Finding a target band gap for WSeS (P-3m1) by varying the biaxial strain in the (0001) plane

At which biaxial strain in the (0001) plane does the band gap of WSeS (P-3m1) reach 0.18 eV, within 0.01 eV? We answer this with calculations using PBE+D3(BJ) in GPAW. Runs are available at -2, -1, 0, +1 and +2 % and at no other settings.

To begin, we try -2 %. The result is 0.27 eV. The value from the first run, made at the end of the range, is too high. The remaining settings all lie on one side, so 0 % comes next. It yields 0.22 eV. A linear estimate from the last two runs points to about +1.6 %. The nearest setting available is +2 %, and there the result is 0.18 eV. This result is close enough to the target, so the search stops after three runs.